## Selection of a crystal with a given band gap from crystals of 5 elements

Among 13 crystals of 5 elements, a crystal with a band gap of 2.775 eV (tolerance 0.100 eV) is sought. Each candidate is calculated separately with LDA in GPAW 26.7.0. Structural relaxation was performed separately, with PBE.

The following table gives the mean atomic mass of every candidate, which is available in advance.

```
candidate      structure  mean atomic mass (u)
Ga2In2Sb2AsP          Pm                  89.8
SrTiSnPbO6         F-43m                  55.7
Ni2PdPtIr4Si8         Cm                  88.3
LiLaZrHfO6           I-4                  51.2
SrLiLaHf3O9         P3m1                  60.9
YAl4Ga2InO12          R3                  32.2
MgZnSiGeO6            R3                  28.6
AlGaIn2As2P2          P1                  67.3
SrTiSnPbSe6        F-43m                  93.5
SrTiSnPbO6      P4_2/mmc                  55.7
KMg2Zn2AsO3         Amm2                  37.9
Li4NbBi2SbO12       Imm2                  42.6
AlGaIn3Sb4As          Cm                 100.3
```

Selection rule, valid for crystals of 5 elements: a higher mean atomic mass mostly indicates a smaller band gap, according to earlier results.

Starting with Ni2PdPtIr4Si8, the calculation yields a band gap of 0.000 eV. The value is too low. KMg2Zn2AsO3, with its lower mean atomic mass of 37.9 u, is calculated next and yields 0.358 eV. Since the value falls short of the target, the search moves to a lower mean atomic mass. MgZnSiGeO6, at 28.6 u, gives 3.294 eV. Linear estimate: target at mean atomic mass ≈ 30.2 u. Nearest remaining candidate: YAl4Ga2InO12, mean atomic mass 32.2 u. Result: 2.719 eV. The value lies within the tolerance around the target of 2.775 eV, so this crystal is the one sought.